Among 11 crystals that contain chromium, which one has a density close to 6.94 g/cm³? We accept anything within 0.10 g/cm³. Each run is a SevenNet-l3i5 calculation in SevenNet. One thing is known in advance: the mean atomic mass. This table gives it for each candidate.

| candidate | mean atomic mass (u) |
|---|---|
| CrMo3N4 (P-3m1) | 49.48 |
| CrN (P6_3mc) | 33.00 |
| Cr2MoN3 (P-62m) | 40.33 |
| NaCrS2 (R-3m) | 34.78 |
| Ba2TiCrO6 (P4/mmm) | 47.05 |
| Cr2Ga (I4/mmm) | 57.91 |
| CrP (Pnma) | 41.48 |
| ZrHfCr2N4 (Cmmm) | 53.72 |
| Cr3Fe3Sn2 (Amm2) | 70.12 |
| Cr8BC3 (P422) | 38.57 |
| NbCrWN3 (R32) | 61.79 |

Here is a rule of thumb for crystals that contain chromium. When the mean atomic mass is higher, the density is mostly higher, too. Earlier results support this, and we use it to choose. The first candidate is CrMo3N4. Its density comes out at 8.28 g/cm³. Too high. We move to Cr2MoN3, whose mean atomic mass is lower at 40.33 u. That gives 7.52 g/cm³. A linear estimate from the last two points says the mean atomic mass should be about 33.35 u. The closest remaining candidate is CrN, with 33.00 u. Its result is 6.87 g/cm³. That is close enough to the target. This crystal is the one, and it took three runs to find.